The aim is a density of 7.45 g/cm³ (tolerance 0.01 g/cm³) for HfTeS (P3m1), to be reached by adjusting the strain along [11-20] under uniaxial stress. All runs are carried out with GPAW at the PBE+D3(BJ) level. Only the settings -2, -1, 0, +1 and +2 % can be used for runs.

At −1 %, a value of 7.50 g/cm³ is obtained.

Because stretching a crystal usually lowers its density, a value that is too high indicates on which side the search should continue. Accordingly, 0 % is tried next, and 7.45 g/cm³ is obtained. The result agrees with the target, 7.45 g/cm³, to within the tolerance. The search is therefore stopped.